Using PET-OMat-S in UPET, we search for the share of Si replaced by Ge at which the Young's modulus of Si (diamond) equals 128.12 GPa within 2.00 GPa. At present, runs can be done only at 0, 25, 50, 87.5 and 100 %.

We start at 0 % and obtain 145.76 GPa. Since the first run, at an extreme setting, came out too high, settings on only one side are left. Next: 50 %, giving 128.40 GPa. 128.40 GPa at 50 % meets the target of 128.12 GPa. Total: two runs.